**Finding the uniaxial strain along z that gives Rb (bcc) a target volume per atom**

For Rb (bcc), the uniaxial strain along z is sought at which the volume per atom comes to 89.0 Å³ (within 0.2 Å³). Calculations with PBEsol in the unnamed code were used for this. Runs can only be performed at the following settings: -3, -2.5, -2, -1.5, -1, -0.5, 0, +0.5, +1, +1.5, +2, +2.5 and +3 %.

Starting at 0 %, the result is 86.5 Å³. The value so far is too low. Since stretching a crystal usually gives it more volume, the next run uses +0.5 %, which gives 86.9 Å³.

From a straight line through the two most recent results, the target should be met near +3.12 %. The run was made at +3 %, the nearest possible setting, giving 89.1 Å³. That lies within the tolerance, and no further runs were needed.